Target ionisation energy for Si (diamond): a search over the thickness of a hydrogen-capped film with (111) faces

This section describes how I searched for the thickness of a hydrogen-capped film with (111) faces at which the ionisation energy of Si (diamond) equals 4.749 eV within 0.005 eV, with calculations at the PBE level in ABINIT 10.8.3. Only 9.5, 12.6, 15.8 and 18.9 Å can be used as settings.

The first run, at 9.5 Å, gives 4.836 eV. First run: an extreme setting, and the value is too high. There is nothing further out in that direction, so the search moves the other way. 15.8 Å gives 4.749 eV. This is within the tolerance of the target, so I stopped the search here.